Target band gap on the k-point mesh 1.3 eV, tolerance 0.1 eV, among 15 crystals of space group Cmcm. Calculations one candidate at a time, PBE+U in VASP. Gaps under 0.1 eV are given as zero. Candidates and their formation energy from prior calculations:

| candidate | formation energy (eV/atom) |
|---|---|
| Al4NiO7 | -3.009 |
| BaMn2Ge2O7 | -2.371 |
| BaGdAuSe3 | -1.748 |
| KHfFeF7 | -3.537 |
| Sr4CrCuO6 | -2.507 |
| Ca2EuInN3 | -0.711 |
| Eu3ReB7 | -0.097 |
| RbK2Mn2O4 | -1.722 |
| La3MnPbO8 | -2.940 |
| Ba4VAuO6 | -2.482 |
| EuMg3Ge3 | -0.383 |
| EuCd4Ni | -0.172 |
| VTl4HgO5 | -1.179 |
| Gd3Pd2SiAs2 | -0.986 |
| EuGa3Pd | -0.629 |

Among crystals of space group Cmcm, those with a higher formation energy have mostly had a smaller band gap on the k-point mesh in earlier results. The choice follows this trend. First run on Ba4VAuO6: 0.6 eV. A lower formation energy should raise the result. Candidate Al4NiO7 (-3.009 eV/atom) gives 3.5 eV. A straight line through the last two results puts the target at a formation energy of about -2.609 eV/atom. Nearest among those left: Sr4CrCuO6 (-2.507 eV/atom), giving 0.6 eV. Since the value is below the target, La3MnPbO8 follows, with its lower formation energy of -2.940 eV/atom. It gives 1.5 eV. No crystal found. The results and the search rule place the formation energy of the wanted crystal between -2.940 eV/atom and -2.507 eV/atom. None of the remaining untried candidates lies in that interval. Nearest value: 1.5 eV, for La3MnPbO8.